Which of 12 crystals that contain lead has a mean nearest-neighbour distance of 2.451 Å, within 0.030 Å? We calculate the mean nearest-neighbour distance with PBEsol in VASP, one candidate at a time.

For each candidate, the table gives the known mean atomic mass.

\begin{tabular}{lrr}
\hline
candidate & structure & mean atomic mass (u) \\
\hline
Pb4Te2SeS & Cm & 149 \\
MgHg2PbTe4 & R3m & 143 \\
InRePb2O6 & Fm-3m & 81 \\
SrCaTiPbO6 & I-4 & 48 \\
Hg2Pb6Se5S3 & Pm & 133 \\
Sr2SnPbO6 & Pmm2 & 60 \\
ScPb2SbS6 & Fm-3m & 77 \\
Ge4PbTe2Se3 & I4mm & 99 \\
TaFeSi2Pb2 & C2/m & 118 \\
TiNiGePb & Pmn2\_1 & 97 \\
PbS & NiAs type & 120 \\
FeNiHgPb & P4mm & 131 \\
\hline
\end{tabular}

Among crystals that contain lead, a higher mean atomic mass mostly goes with a larger mean nearest-neighbour distance, according to earlier results. This guides our next pick. We start with Hg2Pb6Se5S3, whose mean nearest-neighbour distance comes out at 2.737 Å. That is too high, so we turn to a crystal with a lower mean atomic mass: Ge4PbTe2Se3, with 99 u. It gives 2.689 Å. Too high. A lower mean atomic mass should help, so we try ScPb2SbS6 (77 u) and get 2.643 Å. The value is too high. Next comes Sr2SnPbO6, whose mean atomic mass of 60 u is lower, and it gives 2.167 Å. The four runs do not produce a match. We expect the wanted crystal to have a mean atomic mass between 60 u and 77 u, based on the results so far and the guiding rule, yet no untried candidate falls between these values. The closest result remains 2.643 Å, for ScPb2SbS6.